Using VASP 6.6.1 and SCAN, we sought the strain along [001] under uniaxial stress at which the transverse strain of BaSrHf2O6 (P4/mmm) comes to −0.107 %, with a tolerance of 0.020 %. The calculations are limited to -1, -0.5, +0.5 and +1 %.

Starting at −1 %, we obtain 0.195 %. The current value is too high. A crystal that is stretched in one direction usually shrinks across it, so −0.5 % is the next choice, and it gives 0.097 %. A linear estimate from the last two runs puts the target at about +0.54 %, so we run the closest setting, +0.5 %, and get −0.096 %. This lies close enough to the target of −0.107 %, and the search is complete after three runs.